The question here concerns Sn3TeSe2 (P-3m1): what biaxial strain in the (0001) plane brings its in-plane stress to -1.13 GPa, give or take 0.10 GPa? Calculations with PBEsol, carried out in VASP 6.6.1, provide the answer. Runs can be made at -1.5, -0.75, +0.75 and +1.5 %, but not at values in between or beyond these.

The search opens with a run at -0.75 %, and the result is -0.56 GPa.

The result up to this point is too high. It is known that more stretching needs more tensile stress, so the setting has to be shifted accordingly, and with -1.5 % the calculation gives -1.13 GPa.

With this result inside the tolerance, the search stops, having taken two runs in total.